# Mean nearest-neighbour distance of NiPdSi (P-62m) as a function of thickness of a film with (10-10) faces

For NiPdSi (P-62m), the mean nearest-neighbour distance is to be brought to 2.353 Å, within 0.002 Å, by choice of thickness of a film with (10-10) faces. Each run is a calculation with PBE in the unnamed code. Runs can be carried out at 5.3, 10.7, 16 and 21.3 Å and at no other setting.

First run: 21.3 Å, result 2.365 Å.

The first run lies at a limit of the range, and its result is too high. Only one direction is left. The run at 10.7 Å gives 2.352 Å.

The tolerance is met, so no further run is needed.